To find which of 14 crystals that contain tantalum has a maximum zone-centre phonon frequency without LO shift of 279.82 cm⁻¹ within 30.00 cm⁻¹, I calculated the candidates one by one using UPET at the PET-OMAD-S level.

The candidates and their known mean atomic masses are as follows.

```
candidate          mean atomic mass (u)
Ba2YTaO6 (Fm-3m)                     64
TaAu2 (I4/mmm)                      192
Ta2Ag (Fmmm)                        157
Ta5NbN6 (P-6)                        90
Ta2CN (P4/mmm)                       97
Hf2TaVC2 (Cm)                       102
Ta2SiC (R-3m)                       100
TaNb2VS10 (Cm)                       53
TaGaCu2 (Heusler)                    94
Li2TaNbO6 (R-3)                      38
TaWN (P4/nmm)                       126
TiTaRuW (F-43m)                     128
TaAl2 (P6/mmm)                       78
Ti2TaW3 (P3m1)                      138
```

The choice was guided by earlier results for crystals that contain tantalum, in which a higher mean atomic mass mostly came with a lower maximum zone-centre phonon frequency without LO shift.

I began with TaNb2VS10, which gave 496.13 cm⁻¹.

To bring the value down, I chose Ta5NbN6, whose mean atomic mass is higher at 90 u. Its result was 706.70 cm⁻¹.

Contrary to the rule, Ta5NbN6 took the value further from the target, which shows that the mean atomic mass alone does not decide. With the result too high, a higher mean atomic mass was called for, and Ta2Ag (157 u) came next, giving 163.43 cm⁻¹.

From the last two results, a linear estimate pointed to a mean atomic mass of about 143 u. Among the remaining candidates, Ti2TaW3 was closest, with 138 u, and its result was 289.56 cm⁻¹.

Its value matches the target of 279.82 cm⁻¹ within the tolerance, so this is the crystal I was looking for.